Looking for the thickness of a film with (111) faces that puts the minimum direct gap of Cu2O (Pn-3m) at 0.889 eV to within 0.010 eV, using PBEsol+U calculations in VASP 6.6.1. All geometries had been relaxed with r2SCAN before this step. The available settings are limited to 4.9, 7.3, 9.8 and 12.2 Å, and the answer must be sought among these.

We started at 4.9 Å and got 1.125 eV.
Since the first run already used an extreme setting and its value was too high, the search can only move one way. 9.8 Å is next and gives 0.896 eV.
This falls within the tolerance of the target, and the search ends after two runs.